Searching crystals that contain potassium for a target density

Among 15 crystals that contain potassium, we want the one whose density lies within 0.200 g/cm³ of 5.280 g/cm³. We calculate the density for one candidate at a time with SevenNet-0, using SevenNet. For each candidate the mean atomic mass is known in advance. The values are as follows.

| candidate | mean atomic mass (u) |
|---|---|
| KLaNb2O6 (P4/mmm) | 45.98 |
| KLiNb2O6 (R32) | 32.78 |
| KVAg2F6 (Fm-3m) | 41.98 |
| KCdF3 (cubic perovskite) | 41.70 |
| KYZr2O6 (Amm2) | 40.64 |
| KMnCuN2 (P-4m2) | 37.12 |
| KAuF4 (I4/mcm) | 52.01 |
| Rb3K3Au2O2 (P-4m2) | 79.96 |
| KInRh (half-Heusler) | 85.61 |
| K2CaH4 (I4/mmm) | 17.47 |
| KNaTiO3 (C2/c) | 26.33 |
| K2CuPbCl6 (Fm-3m) | 56.16 |
| KHf2BiO6 (P4/mmm) | 70.11 |
| KBi2 (cubic Laves) | 152.35 |
| K2HN (R3m) | 23.30 |

We rely on a trend seen earlier for crystals that contain potassium: where the mean atomic mass is higher, the density is mostly higher as well. This helps decide which candidate comes next.

Run 1: Rb3K3Au2O2, giving 4.036 g/cm³. Since the value is too low, the next choice is KInRh, whose mean atomic mass of 85.61 u is higher. It yields 5.359 g/cm³. This is close enough to the target, and the search among the candidates ends here after two runs.